Among 10 crystals that contain barium, one with an effective electron mass of 0.44 mₑ, within 0.01 mₑ, is sought. Candidates are calculated one at a time with PBE+D3 in SIESTA.

Earlier calculations give the following values of band gap for the candidates:

```json
[
  {"candidate": "Ba3Sr2CdO6", "structure": "Pmmm", "band gap (eV)": 0.87},
  {"candidate": "BaS", "structure": "rock salt", "band gap (eV)": 2.33},
  {"candidate": "Ba5CdO6", "structure": "Pmmm", "band gap (eV)": 1.42},
  {"candidate": "BaCaCl2F2", "structure": "R3m", "band gap (eV)": 5.97},
  {"candidate": "BaSrH3NO6", "structure": "P-6", "band gap (eV)": 2.62},
  {"candidate": "Ba3In2Se3O3", "structure": "Imm2", "band gap (eV)": 0.36},
  {"candidate": "Ba4SrCdO6", "structure": "Pmmm", "band gap (eV)": 1.77},
  {"candidate": "BaClF", "structure": "P4/nmm", "band gap (eV)": 5.87},
  {"candidate": "Ba3Se2S", "structure": "P-6m2", "band gap (eV)": 2.33},
  {"candidate": "BaSnF4", "structure": "P4/nmm", "band gap (eV)": 3.57}
]
```

Earlier results for crystals that contain barium show that a larger band gap mostly goes with a larger effective electron mass. This guides the choice among the candidates.

1. The first candidate is Ba3Sr2CdO6, with an effective electron mass of 0.41 mₑ.
2. Too low, hence a larger band gap. Ba5CdO6, at 1.42 eV, gives 0.45 mₑ.

The result is within the tolerance, and this crystal is the one sought.